# Locating a given shear modulus among crystals that contain sulfur

The aim was to find which of 16 crystals that contain sulfur had a shear modulus of 27 GPa, within 1 GPa. The shear modulus was calculated with PET-OMat-S+D3(BJ) in UPET for one candidate at a time. For each candidate, the formation energy obtained in earlier calculations is listed in the table that follows.

```
candidate,formation energy (eV/atom)
Ga4Te3S (P3m1),-0.3645
Cd4Te2SeS (P-42m),-0.4633
GeSn3Se6S2 (P-3m1),-0.3508
Bi2TeS2 (R-3m),-0.3288
WMoTeS3 (Pm),-0.7595
CdHg5S6 (P31m),-0.2739
HfSn3Se4S4 (Pm),-0.6931
Cd2TeS (I-42d),-0.5039
HfSn2SeS5 (Cm),-0.8446
AlGaIn2Se3S (P3m1),-0.5425
ZnCd4HgSe5S (P1),-0.5172
ZrHfSeS3 (Cm),-1.6000
PtSn2S6 (P-3m1),-0.5164
SbSeS (C2/m),-0.2738
Zr4HfPtS12 (C2/m),-1.4272
In8Te2Se3S3 (P3m1),-0.4544
```

Earlier results for crystals that contain sulfur showed that those with a higher formation energy mostly had a lower shear modulus, and this guided the choice of candidates. WMoTeS3 was calculated first, and its shear modulus was found to be 35 GPa. Being too high, the result led to the choice of SbSeS, a crystal with a higher formation energy of -0.2738 eV/atom, which yielded 19 GPa. A linear estimate based on the last two results gave a formation energy of about -0.5166 eV/atom. The candidate PtSn2S6, with -0.5164 eV/atom, was closest and resulted in 26 GPa. The crystal was therefore the one sought, and the search concluded.